Sought is the share of S replaced by Se at which NaCu4S4 (P-3m1) has a volume per atom of 17.5 Å³, within 0.1 Å³. Calculations with PBEsol in VASP are used. The settings available for runs are limited to 0, 25, 50, 75 and 100 %.

The first run, at 25 %, gives 17.0 Å³.

Since the result is too low and one run does not show the direction, 50 % is tried next. The result is 17.5 Å³.

Since the target is reached within the tolerance, the search is complete.